This entry records a search for the share of N replaced by P at which AlBN2 (P-6m2) attains a mean nearest-neighbour distance of 1.839 Å to within 0.020 Å, using rVV10 in Quantum ESPRESSO 7.5. For this question the available runs cover 0, 25, 75 and 100 % only.

The search begins at 100 %, where the result is 2.112 Å. Too high at the extreme setting, so the next run moves inward. At 25 % the result is 1.835 Å. The result lies within the allowed deviation from the target, so the search ends after two runs. Between the runs, the value should pass through exactly 1.839 Å at about 26.1 %.